The question here is which of 11 crystals of space group Cm that contain oxygen has an effective electron mass of 0.37 mₑ, within 0.05 mₑ. We calculate the effective electron mass for one candidate at a time, using LDA in CP2K.

Earlier calculations provide the band gap of every candidate, as summarized in the following table.

| candidate | band gap (eV) |
|---|---|
| Mg2Zn2CdO5 | 1.006 |
| Mg3GeO4 | 2.026 |
| Zn2AlAgS3O | 0.988 |
| LaYSc2O6 | 3.151 |
| MgZn2SnO4 | 0.906 |
| AlInO3 | 2.036 |
| Sb6C5O5 | 0.313 |
| Mg2ZnCd2O5 | 0.753 |
| Zn5Ge3O8 | 0.446 |
| MgTiO3 | 2.575 |
| MgSnO2 | 2.384 |

Among crystals of space group Cm that contain oxygen, a larger band gap mostly goes with a larger effective electron mass, according to earlier results. This guided which candidate to try next.

1. First we calculate Mg2ZnCd2O5 and obtain 0.17 mₑ.
2. The last result falls short, so we go to Zn2AlAgS3O, where the band gap is larger (0.988 eV). The calculation gives 0.19 mₑ.
3. The next candidate is chosen with a straight line through the last two results, which meets the target at a band gap of about 3.103 eV. This is closest to LaYSc2O6 (3.151 eV), which gives 1.33 mₑ.
4. A linear estimate from the last two results gives a band gap of about 1.330 eV. The closest remaining candidate is Mg2Zn2CdO5, at 1.006 eV. It gives 0.20 mₑ.
5. The result is below the target. We therefore pick Mg3GeO4, whose band gap is larger at 2.026 eV, and obtain 0.40 mₑ.

That is within tolerance: Mg3GeO4 gives 0.40 mₑ, against a target of 0.37 mₑ.